## Matching a required minimum direct gap within a set of films with (11-20) faces

The task is to pick out, from 9 films with (11-20) faces, a crystal whose minimum direct gap is 2.496 eV within 0.070 eV. Candidates are run one after another with PBEsol+D3 in SIESTA.

From previous calculations, the mean nearest-neighbour distance of each candidate is as follows.

| candidate | crystal structure | film | mean nearest-neighbour distance (Å) |
|---|---|---|---|
| InN(11-20) | wurtzite | 9.0 Å | 2.13 |
| CdS(11-20) | wurtzite | 6.2 Å | 2.47 |
| MgZnSe2(11-20) | R3m | 6.1 Å | 2.45 |
| GaInSb2(11-20) | P3m1 | 9.1 Å | 2.69 |
| CdO(11-20) | wurtzite | 5.4 Å | 2.14 |
| MgGeN2(11-20) | P3m1 | 9.6 Å | 1.87 |
| LaAuO2(11-20) | R-3m | 5.8 Å | 2.07 |
| Zn3Te2Se(11-20) | P3m1 | 6.4 Å | 2.52 |
| CdTe(11-20) | wurtzite | 4.6 Å | 2.75 |

For films with (11-20) faces, a larger mean nearest-neighbour distance has mostly gone with a larger minimum direct gap in earlier results. This guides the choice here.

First candidate: Zn3Te2Se(11-20), minimum direct gap 1.982 eV. Since the last result is too low, tried GaInSb2(11-20) (a larger mean nearest-neighbour distance, 2.69 Å) and got 1.214 eV. The result for GaInSb2(11-20) runs counter to the rule and away from the target, which shows the mean nearest-neighbour distance is not all that matters. The search goes on. Going to a larger mean nearest-neighbour distance because the value is too low: CdTe(11-20), mean nearest-neighbour distance 2.75 Å, result 2.563 eV. This crystal meets the target of 2.496 eV. Search ended after three runs.